For ZrTiSn2 (Pmn2_1), which biaxial strain in the (010) plane gives a density of 7.342 g/cm³? A result within 0.005 g/cm³ counts. We find out with r2SCAN in the unnamed plane-wave code. The calculations can be done at -2.25, -1.5, -0.75 and 0 %. No other settings are available.

Our first setting is 0 %. It gives 7.233 g/cm³. With the value too low, we look to what we know: stretching a crystal usually lowers its density. This points to −0.75 %, which gives 7.271 g/cm³.

From the last two runs, a linear estimate puts the target at about −2.15 %. We take −2.25 %, the closest available. It gives 7.340 g/cm³. That is within the tolerance, so the search stops here.

The table below lists all of these runs, in the order they were made.

<table>
<tr><th>strain (%)</th><th>density (g/cm³)</th></tr>
<tr><td>0</td><td>7.233</td></tr>
<tr><td>−0.75</td><td>7.271</td></tr>
<tr><td>−2.25</td><td>7.340</td></tr>
</table>